Screening crystals of space group Cm that contain nitrogen for a target band gap

We search 13 crystals of space group Cm that contain nitrogen for one with a band gap of 2.26 eV within 0.09 eV, calculating band gap with WC in Quantum ESPRESSO 7.5 for one candidate at a time. Geometries were taken from a preceding PBEsol relaxation.

The candidates and their known mean atomic mass:

```
candidate     mean atomic mass (u)
Y3Al2InN6                     43.3
TaNbN                         96.0
YSc5GaN7                      34.4
GaIn3N4                       58.8
SiGeN2O                       28.9
Sc2Al2GaInN6                  34.4
Y2Sc2Al3N7                    31.9
Al2GaIn3N6                    46.0
Ga7As2P3N2                    54.2
Al7As2P3N2                    32.8
Hf2Ti3VN6                     53.0
Sc2Al3In2N7                   35.6
In7As2P3N2                    76.8
```

The selection is guided by earlier results for crystals of space group Cm that contain nitrogen: in these, the band gap mostly falls as the mean atomic mass rises.

For Ga7As2P3N2, the first candidate, the calculated band gap is 0.40 eV.

The value falls short of the target. SiGeN2O, whose mean atomic mass is lower at 28.9 u, is calculated next. It gives 3.70 eV.

From a linear fit to the last two results, the target corresponds to a mean atomic mass near 39.9 u. Y3Al2InN6, at 43.3 u, is calculated next: 1.34 eV.

The last two points, taken as linear, give a mean atomic mass of about 37.7 u for the target. The nearest remaining candidate, Sc2Al3In2N7 with 35.6 u, gives 2.30 eV.

The crystal therefore matches the target of 2.26 eV within tolerance, after four runs.